Matching a chosen minimum direct gap within crystals of space group Cm

One at a time, 12 crystals of space group Cm are calculated with LDA in CP2K until one has a minimum direct gap of 0.191 eV, within 0.040 eV. Crystal structures were relaxed with PBE+D3(BJ) before these calculations.

Known in advance for every candidate is its mean atomic mass, given here.

| candidate | mean atomic mass (u) |
|---|---|
| In3TeSeS | 97.18 |
| Ga2In2TeS3 | 74.11 |
| AsPN2Cl4 | 34.46 |
| Bi2Sb2Te3S3 | 114.05 |
| In2TeSe | 109.05 |
| Ga3Te2Se | 90.56 |
| Mo4Se7S | 80.72 |
| GaIn2Se2S | 81.56 |
| In6TeSe2S3 | 89.22 |
| AlGaIn4Se3S3 | 74.09 |
| Mo2TeS3 | 69.28 |
| Sb4Te4SeS | 110.85 |

In earlier results for crystals of space group Cm, the minimum direct gap was mostly smaller where the mean atomic mass was higher. This rule, limited to crystals of space group Cm, informs the selection. Mo2TeS3 is calculated first and gives 1.258 eV. Since the value is too high, In3TeSeS is chosen for its higher mean atomic mass of 97.18 u. Its result is 0.203 eV. Having found the crystal that meets the target, the search stops after two runs.